The target is a band gap of 4.796 eV ± 0.007 eV for Zr2HfTiO8 (C222). The biaxial strain in the (001) plane is varied, and each setting is evaluated with G0W0@PBE in VASP. Prior to these calculations, the structures had been relaxed using PBEsol. Only the settings -3, -2, -1 and 0 % can be used for the runs.

The first run, at -2 %, gave 4.715 eV.
Being below the target, this value calls for a second run to show which way to go. At -3 %, 4.653 eV was obtained.
A straight line through the last two runs reaches the target at about -0.7 %. The nearest available setting, -1 %, gave 4.765 eV.
From a straight line through the last two points, the target is expected at approximately -0.4 %, so the nearest available setting, 0 %, was used next, giving 4.801 eV.
The target of 4.796 eV is thereby met within the tolerance, and the search was stopped.